Searching crystals that contain strontium for a given shear modulus

Among 10 crystals that contain strontium, one with a shear modulus of 30.6 GPa is sought, within 3.0 GPa. The shear modulus comes from PBEsol runs in VASP, one candidate after the other.

Each candidate's mean nearest-neighbour distance is already known from earlier calculations, as listed below.

| candidate | mean nearest-neighbour distance (Å) |
|---|---|
| Sr2PCl (R-3m) | 3.020 |
| Ba4Sr2H3N3 (C2/m) | 2.648 |
| KSr2AsCl2 (P-6m2) | 3.100 |
| SrCa3Te4 (Pm-3m) | 3.194 |
| SrPbF4 (P4/mmm) | 2.512 |
| BaSrHfTiO6 (F-43m) | 2.154 |
| BaSrZrPdO6 (F-43m) | 2.162 |
| SrMg2AsP (P3m1) | 2.727 |
| Sr3PbS4 (Pm-3m) | 2.978 |
| Sr3CaF8 (Pm-3m) | 2.421 |

For crystals that contain strontium, earlier results link a larger mean nearest-neighbour distance to a lower shear modulus in most cases, which helps pick the next candidate.

Starting with Ba4Sr2H3N3 gives 22.2 GPa. The result falls short of the target, so a crystal with a smaller mean nearest-neighbour distance follows. SrPbF4, with 2.512 Å, gives 28.7 GPa. A match. Search finished after two runs.